Mean nearest-neighbour distance of ZnTe (zinc blende) as a function of biaxial strain in the (001) plane

This search looks for the biaxial strain in the (001) plane that gives ZnTe (zinc blende) a mean nearest-neighbour distance of 2.617 Å, with a tolerance of 0.001 Å. All runs use bond-order in LAMMPS 22 Jul 2025. Runs are available only at 0, +1, +2 and +3 %.

The first run, at 0 %, gives 2.610 Å. It is known that stretching a crystal usually moves its atoms apart. The value so far being too low, +2 % was chosen next and gave 2.624 Å. A linear estimate points to roughly +1.0 %, so the next run is at the nearest setting, +1 %. It gives 2.617 Å. This is within the tolerance. The search ends after three runs.